The volume per atom of AlGaO3 (R3c) as a function of the biaxial strain in the (11-20) plane

Calculations with PBE+D3 in SIESTA 5.4.2 are used to find a biaxial strain in the (11-20) plane for AlGaO3 (R3c). At that setting, the volume per atom should equal 9.21 Å³ within 0.03 Å³. The choice of setting is limited. A run can be made at -2, -1, 0, +1 and +2 % only.

A first calculation at 0 % yields 9.32 Å³.

The current value is too high. We recall that stretching a crystal usually gives it more volume. This points to -1 % as the next setting, and the calculation gives 9.20 Å³. The target of 9.21 Å³ is thus met. The search required two runs.